## Which of the crystals of four elements comes closest to the wanted effective electron mass

Which of 12 crystals of four elements has an effective electron mass of 0.49 mₑ, within 0.04 mₑ? The effective electron mass is calculated with optB88-vdW in SIESTA 5.4.2, one candidate at a time.

For each candidate, the minimum direct gap is already available from previous calculations.

\begin{tabular}{lrr}
\hline
candidate & structure & minimum direct gap (eV) \\
\hline
Ga3InSeS3 & P3m1 & 0.81 \\
Sn2Pb4Bi2O13 & Imm2 & 1.02 \\
YScAl2O6 & P-3m1 & 4.22 \\
NaLiCrO4 & Cmcm & 2.63 \\
Al2GaInN4 & Pm & 1.69 \\
NaLiAl2Se4 & C222\_1 & 2.54 \\
MgZn2CdO4 & Pm & 0.91 \\
K3NaS2O8 & P-3m1 & 5.48 \\
KInP2S7 & C2 & 1.83 \\
AlGaIn2O6 & Cm & 1.17 \\
Ba2TiSnO6 & P4mm & 2.46 \\
Sr2ScNbO6 & Fm-3m & 2.66 \\
\hline
\end{tabular}

In earlier results for crystals of four elements, the minimum direct gap and the effective electron mass mostly rise together: a larger minimum direct gap comes with a larger effective electron mass. The search uses this. Starting with YScAl2O6, the result is 0.43 mₑ. Since the value is too low, the search moves to a larger minimum direct gap. K3NaS2O8, with 5.48 eV, gives 0.50 mₑ. The target was 0.49 mₑ. This crystal meets it within the tolerance, so the search stops here.